**Search for a specified minimum direct gap in crystals that contain cadmium**

Using N12 in VASP, we calculate the minimum direct gap of 8 crystals that contain cadmium one by one until a value of 2.1 eV, within 0.1 eV, is found.

Earlier calculations provide the mean nearest-neighbour distance of each candidate, listed as follows.

| candidate | structure | mean nearest-neighbour distance (Å) |
|---|---|---|
| LiAlCd2Se4 | I-42m | 2.4693 |
| AlCd2AuSe4 | I-42m | 2.4824 |
| CdSnPbS3 | P3m1 | 2.8170 |
| Mg2ZnCdO4 | R-3m | 2.1324 |
| CdSe | zinc blende | 2.6447 |
| Cd2SeS | I-42d | 2.5589 |
| AlCd2AgSe4 | I-42m | 2.4836 |
| TiCdCu2Te4 | I-42m | 2.6139 |

The choice of candidates follows a trend from earlier results for crystals that contain cadmium: a larger mean nearest-neighbour distance mostly comes with a smaller minimum direct gap.

For CdSnPbS3, the first candidate, the minimum direct gap comes out as 0.7 eV. This is below the target, so a crystal with a smaller mean nearest-neighbour distance is next: LiAlCd2Se4, with 2.4693 Å. It gives 1.7 eV. Since the result falls short of the target, the next candidate has a smaller mean nearest-neighbour distance. This is Mg2ZnCdO4 (2.1324 Å), which gives 2.0 eV. This matches the target of 2.1 eV, so the search ends with this crystal.